Which of the 8 crystals that contain tellurium has a Young's modulus of 86.03 GPa, within 2.00 GPa? We calculate the Young's modulus of one candidate after another with Stillinger-Weber in LAMMPS. The following table gives the mean nearest-neighbour distance of every candidate, as found in earlier calculations.

| candidate | structure | mean nearest-neighbour distance (Å) |
|---|---|---|
| Hg6TeS5 | C2 | 2.56 |
| Hg6Te3SeS2 | Cm | 2.62 |
| Zn4TeSe3 | Amm2 | 2.49 |
| Hg3TeSe2 | P3m1 | 2.66 |
| Hg6Te3Se2S | P3m1 | 2.65 |
| CdHgTeS | P3m1 | 2.60 |
| Cd8TeSe3S4 | P3m1 | 2.57 |
| Cd4TeSe2S | P1 | 2.60 |

Since earlier results for crystals that contain tellurium show that a larger mean nearest-neighbour distance mostly comes with a lower Young's modulus, we choose the next candidate with this in mind. The first candidate is Hg6Te3SeS2, whose Young's modulus comes out at 45.19 GPa. As this falls short, the next choice is Zn4TeSe3, whose mean nearest-neighbour distance of 2.49 Å is smaller, and its result is 87.35 GPa. This is the crystal we were looking for, so the search ends here after two runs.